Aim: find among 8 films with (100) faces one whose work function is 4.4 eV, within 0.1 eV. Candidates are run one by one with PBE in GPAW 26.7.0. The mean nearest-neighbour distance of each candidate is known from earlier calculations:

```
candidate	crystal structure	film	mean nearest-neighbour distance (Å)
PdPtSi2(100)	Pmn2_1	3.5 Å	2.44
NbV(100)	Cmmm	9.6 Å	2.60
HfCo2Si2(100)	I4/mmm	3.7 Å	2.33
NbP(100)	I4_1md	6.7 Å	2.46
Al5Co2(100)	C2/m	8.4 Å	2.55
Mn2FeGe(100)	Ama2	8.3 Å	2.50
CoSbS(100)	Pmn2_1	9.1 Å	2.27
Nb2TeC(100)	Imm2	8.0 Å	2.31
```

As a guide: in earlier results for films with (100) faces, a larger mean nearest-neighbour distance usually came with a smaller work function.

First up is CoSbS(100), which gives 4.8 eV. As the result is above the target, the next candidate should have a larger mean nearest-neighbour distance. PdPtSi2(100), at 2.44 Å, comes out at 4.9 eV. PdPtSi2(100) does not follow the rule of thumb: its result is further from the target. Mean nearest-neighbour distance alone is not enough to guide the choice, and we go on. Since that is too high, Al5Co2(100) is run next for its larger mean nearest-neighbour distance (2.55 Å). It gives 4.4 eV. That matches the target of 4.4 eV. Search closed after three runs.